## Finding the pressure at which ZrIn2S2N2 (P-6m2) reaches a given lattice parameter a

For ZrIn2S2N2 (P-6m2), the lattice parameter a depends on the pressure. The aim is a lattice parameter a of 3.538 Å, within 0.004 Å. We calculate it with PBE in GPAW 26.7.0. Only the settings 0, 2, 4 and 8 GPa can be computed. Values between them are not available.

The first setting is 8 GPa. It gives 3.501 Å.
The current value is too low. We recall that pressure usually shortens the lattice parameters. This points to 4 GPa as the next setting, and the calculation gives 3.536 Å.
That value falls within the tolerance, and the search stops here.